A worked search: matching a target change in volume per atom among point defects in crystals that contain tantalum

The task is to pick, from 15 point defects in crystals that contain tantalum, the one whose change in volume per atom is 1.47 % within 0.10 %. We work through the candidates one by one, using rVV10 in the unnamed code.

Here is the distance to the site's neighbours for each candidate, as found in earlier calculations.

| candidate | crystal structure | defect | mean distance to neighbours (Å) |
|---|---|---|---|
| TaWO4 | P-6m2 | Nb-doped, cell of 24 atoms | 2.10 |
| Ta2Sn3Se10 | C2/m | Bi-doped, cell of 30 atoms | 2.92 |
| Ta2W2Te3Se2S3 | P3m1 | 12.5% Bi | 2.96 |
| Ta2W2TeS7 | P3m1 | Bi-doped, cell of 36 atoms | 3.17 |
| Ta2MoTe2Se4 | P3m1 | Sb-doped, cell of 36 atoms | 2.82 |
| TaWMoS6 | P3m1 | N-doped, cell of 36 atoms | 2.04 |
| TaS2 | R-3m | V-doped, cell of 24 atoms | 2.45 |
| Hf2TiTaSe8 | C2/m | Sb-doped, cell of 36 atoms | 2.86 |
| TaSe2 | R3m | 25% P | 2.48 |
| TaPt3Se4S4 | P3m1 | Te-doped, cell of 36 atoms | 2.90 |
| TaW3Te4Se4 | P3m1 | Sb-doped, cell of 36 atoms | 2.80 |
| Hf4TaTe4S6 | P-3m1 | Cl-doped, cell of 60 atoms | 2.68 |
| TaMnTe2Se2 | P-6m2 | Mg-doped, cell of 24 atoms | 2.86 |
| Hf2TaSnS8 | P3m1 | Sb-doped, cell of 48 atoms | 2.63 |
| Hf3TaTeSe7 | P3m1 | Nb-doped, cell of 48 atoms | 2.69 |

Among point defects in crystals that contain tantalum, earlier results show that the change in volume per atom is mostly larger when the distance to the site's neighbours is larger. This guides our choice of candidate. We start with Ta2W2Te3Se2S3 with 12.5% Bi. The calculation gives 1.64 %. Too high. The next candidate should have a smaller distance to the site's neighbours, so we take Bi-doped Ta2Sn3Se10, at 2.92 Å, and get 1.48 %. This is within the tolerance of the target, so this crystal is the one we were looking for.